### Screening crystals of space group I-4 by band gap

Goal: a band gap of 1.169 eV, within 0.100 eV, among 8 crystals of space group I-4. Method: revPBE in SIESTA 5.4.2, applied to one candidate after another. Before these calculations, all structures had been relaxed with PBEsol.

For each candidate, the mean atomic mass is already known:

| candidate | mean atomic mass (u) |
|---|---|
| Si5GeN8 | 23.2 |
| Mg2SiSnN4 | 31.4 |
| ZrHfTi2O8 | 41.1 |
| ZrHfSi2O8 | 37.8 |
| ZrHfGe2O8 | 45.2 |
| TiZnCdSe4 | 77.4 |
| NaLiAsPN4 | 24.0 |
| ZnBeGeSnP4 | 48.7 |

Among crystals of space group I-4, a higher mean atomic mass mostly goes with a smaller band gap. Earlier results show this. It guides which candidate to try next.

The first candidate is TiZnCdSe4. Its band gap comes out as 0.871 eV.

Too low. The next choice is ZnBeGeSnP4, whose mean atomic mass is lower, at 48.7 u. Its result is 1.184 eV.

This crystal is the one sought. The search took two runs.